We want to find the pressure at which Sb2Te3 (R-3m) has a volume per atom of 31.19 Å³, allowing a tolerance of 0.20 Å³. The calculations use PBE+D3 in CP2K 2026.2. We were able to run the calculations at 0, 2, 4, 6 and 8 GPa, and at no other settings.

A first calculation at 0 GPa gives a value of 32.82 Å³.
With the value too high, the choice of the next setting follows from the fact that pressure lowers the volume per atom. Accordingly, 2 GPa is tried next, and it yields 31.26 Å³.
The search is therefore complete after two runs.